Calculations with LAK in VASP are used to search 12 crystals that contain iron for a mean nearest-neighbour distance of 2.56 Å, within 0.03 Å. One candidate is calculated at a time.

For all candidates, the mean atomic mass is available in advance, as given in the following table.

\begin{tabular}{lr}
\hline
candidate & mean atomic mass (u) \\
\hline
FeNiSi4 (P4/mmm) & 37.8 \\
FeCo3 (Cu3Au type) & 58.2 \\
Fe2IrSn (F-43m) & 105.7 \\
Fe2PtSn (F-43m) & 106.4 \\
FeO (rock salt) & 35.9 \\
NaMnFeO4 (Imma) & 28.3 \\
Zn3FeC4 (Immm) & 37.5 \\
NbAlFe2 (Heusler) & 57.9 \\
FeCo (WC type) & 57.4 \\
TiFe2Sn (Heusler) & 69.6 \\
Fe3Pd2Pt (P4/mmm) & 95.9 \\
Sr2ZrFeO6 (Fm-3m) & 41.8 \\
\hline
\end{tabular}

The selection relies on a trend seen in earlier results for crystals that contain iron: those with a higher mean atomic mass mostly have a larger mean nearest-neighbour distance.

Starting with TiFe2Sn, the calculation yields a mean nearest-neighbour distance of 2.63 Å.

The result lies above the target, so FeCo3 is taken next because of its lower mean atomic mass of 58.2 u. It gives 2.55 Å.

The crystal sought has thus been found after two runs.